The aim is to find the biaxial strain in the (0001) plane at which MoTeS (R3m) has a density of 6.884 g/cm³, within 0.010 g/cm³. The runs were made with r2SCAN+D3(BJ) in VASP. Only the settings -2.4, -1.6, -0.8 and 0 % are available for runs.

The first run, at 0 %, gives 6.663 g/cm³. Here the value is too low, and stretching a crystal usually lowers its density. This points to -1.6 % as the next setting, which yields 6.813 g/cm³. Drawing a straight line through the two latest points puts the target at roughly -2.36 %. At -2.4 %, the nearest available setting, the result is 6.890 g/cm³. This meets the target of 6.884 g/cm³ within the tolerance, and no further runs are needed.